The question here is which of 13 crystals that contain oxygen reaches a density of 4.6 g/cm³, within 0.1 g/cm³. Candidates are calculated one after the other with SevenNet-l3i5, using SevenNet 0.13.0. The search uses the mean atomic mass of each candidate, already known and given in this table.

| candidate | structure | mean atomic mass (u) |
|---|---|---|
| LaInAu2O4 | C2/m | 89 |
| ZnGeO3 | R-3 | 37 |
| MgCu2SiO4 | P-3m1 | 30 |
| LiMg14FeO16 | P4/mmm | 21 |
| Ba4SnPbO8 | Cmmm | 72 |
| BaSrZrSnO6 | I-4 | 53 |
| TaNbO5 | Amm2 | 51 |
| YScTa2O8 | P2 | 52 |
| Ba2CaB2O6 | C2/m | 39 |
| KAgH2O2 | Amm2 | 30 |
| Y4ZrHf3O14 | R-3m | 55 |
| ZrHfO4 | Cmmm | 56 |
| Na3CoO3 | I-43m | 25 |

Earlier results for crystals that contain oxygen show that those with a higher mean atomic mass mostly have a higher density. This guides the choice of candidates. For the first candidate, Y4ZrHf3O14, the calculation gives 6.8 g/cm³. The last result is too high, so a crystal with a lower mean atomic mass is next: KAgH2O2, whose mean atomic mass is 30 u. It gives 3.6 g/cm³. Too low, so the next choice is Ba2CaB2O6, whose mean atomic mass is higher (39 u). The result is 4.5 g/cm³. It matches the target of 4.6 g/cm³, so the search ends here.